# Pressure as a means to set the density of Ga2CuAgSe4 (I-4)

PBEsol calculations with VASP locate the pressure giving Ga2CuAgSe4 (I-4) a density of 5.936 g/cm³ (tolerance 0.020 g/cm³). Calculations are available only at 0, 1.5, 3 and 6 GPa.

Starting at 0 GPa gives 5.684 g/cm³.

The current value is too low, and pressure raises the density. The search therefore moves to 3 GPa, with 5.925 g/cm³. With this result within tolerance, the search for 5.936 g/cm³ ends.